This section searches 9 films with (110) faces that contain silicon for a crystal with an ionisation energy of 4.99 eV, to within 0.10 eV. Each candidate in turn is calculated in CP2K with LDA. The structures used here are those obtained from a preceding relaxation with PBEsol. Values of the band gap, known from earlier calculations, are available for all candidates and are gathered below.

\begin{tabular}{lrrr}
\hline
candidate & crystal structure & film & band gap (eV) \\
\hline
Si4SbN3O2(110) & – & 9 Å, Sb at the surface & 0.624 \\
SiGe(110) & zinc blende & 21.5 Å, H-capped & 0.747 \\
Sc2Si2O7(110) & C2/m & 15.2 Å & 3.978 \\
Si4PN3O2(110) & – & 9 Å, P at the surface & 1.827 \\
Si4AsN3O2(110) & – & 9 Å, As at the surface & 0.829 \\
Si2N2O(110) & – & 9 Å, N at the surface & 3.839 \\
Si(110) & Ia-3 & 4.7 Å, H-capped & 2.056 \\
MgSiP2(110) & I-42d & 16.2 Å & 1.147 \\
SnSiO4(110) & C222\_1 & 15.3 Å & 2.463 \\
\hline
\end{tabular}

Within films with (110) faces that contain silicon, earlier results show the ionisation energy mostly rising as the band gap does, so that a larger band gap points to a higher ionisation energy. This guides the selection. For SnSiO4(110), the first candidate, the calculation gives 8.78 eV. The result lies above the target. The next candidate therefore has a smaller band gap, namely Si4SbN3O2(110) at 0.624 eV, and gives 5.06 eV. With this result inside the tolerance, the search among the crystals stops here.